## Target volume per atom within a group of crystals that contain nickel

Among 11 crystals that contain nickel, which one has a volume per atom of 16.59 Å³, within 0.40 Å³? PBE calculations in VASP are run for one candidate at a time.

For every candidate, the mean atomic mass is already known. It is listed below.

\begin{tabular}{lrr}
\hline
candidate & structure & mean atomic mass (u) \\
\hline
TiNiW2Ge8 & Pm & 87.9 \\
NiPd & Pmmn & 82.6 \\
Mn3CoNi2P3 & Amm2 & 48.2 \\
ErNi4As12 & Im-3 & 76.5 \\
Ta6Ni16Si7 & Fm-3m & 76.6 \\
La3Ni4Si4 & Immm & 69.4 \\
SrNiBi4 & Pmma & 163.7 \\
NiPd5Te6 & P-3m1 & 113.0 \\
YNi2Si2 & I4/mmm & 52.5 \\
NiH4Cl2O2 & C2/m & 18.4 \\
Ni3BP & Cmcm & 43.6 \\
\hline
\end{tabular}

The choice follows a trend seen in earlier results for crystals that contain nickel. There, a higher mean atomic mass mostly means a larger volume per atom.

NiH4Cl2O2 is calculated first. It gives 12.58 Å³.

Too low. Next is a crystal with a higher mean atomic mass, Mn3CoNi2P3 at 48.2 u. Result: 11.38 Å³.

Mn3CoNi2P3 goes against the rule of thumb. Its result is further from the target. The mean atomic mass alone does not decide. The search continues. Since that is too low, we pick a crystal with a higher mean atomic mass, namely NiPd at 82.6 u. It gives 13.28 Å³.

Below the target. A higher mean atomic mass is needed, so NiPd5Te6 comes next, with 113.0 u. Its result is 21.46 Å³.

By a straight line through the two latest results, the target lies near a mean atomic mass of 94.9 u. TiNiW2Ge8 is closest among the rest, at 87.9 u, and gives 16.33 Å³.

This is the one that was looked for, with the target of 16.59 Å³ met.